Searching among films with (100) faces that contain silicon for a given work function

Among 9 films with (100) faces that contain silicon, we look for one whose work function is 4.68 eV, allowing 0.06 eV. Each candidate's work function is calculated in turn using PBEsol in the unnamed code. Earlier calculations provide the mean nearest-neighbour distance for each of the candidates, which we collect in the table below.

```
candidate        crystal structure    film  mean nearest-neighbour distance (Å)
YMnSi(100)                  P4/nmm   3.9 Å                                 2.50
Si2Ge4Sn3C(100)               Imm2   6.0 Å                                 2.28
LaCoSi(100)                 P4/nmm   6.0 Å                                 2.45
AgIrSi2(100)                Pmn2_1   5.4 Å                                 2.36
Hf2TaSi2(100)               P4/mbm  13.6 Å                                 2.56
Si2GeC(100)                 Pmn2_1   5.1 Å                                 2.00
TiNiSi(100)                   Pnma   9.1 Å                                 2.35
HfNi2Si2(100)               I4/mmm   3.7 Å                                 2.31
ZrNi2Si2(100)               I4/mmm  11.2 Å                                 2.34
```

For films with (100) faces that contain silicon, earlier results indicate that the mean nearest-neighbour distance and the work function mostly move in opposite directions, with a larger mean nearest-neighbour distance going with a smaller work function. We let this guide the search. The first candidate is Hf2TaSi2(100), whose work function comes out at 4.04 eV. The value is too low. A smaller mean nearest-neighbour distance should help, so we take LaCoSi(100), whose mean nearest-neighbour distance is 2.45 Å, and obtain 2.95 eV. This goes against the rule of thumb, since LaCoSi(100) lands further from the target. Other things than the mean nearest-neighbour distance matter too, and the search carries on. Since the result is below the target, we turn to a crystal with a smaller mean nearest-neighbour distance, namely Si2Ge4Sn3C(100) (2.28 Å). It gives 4.63 eV. We have therefore found the crystal in question and can stop here.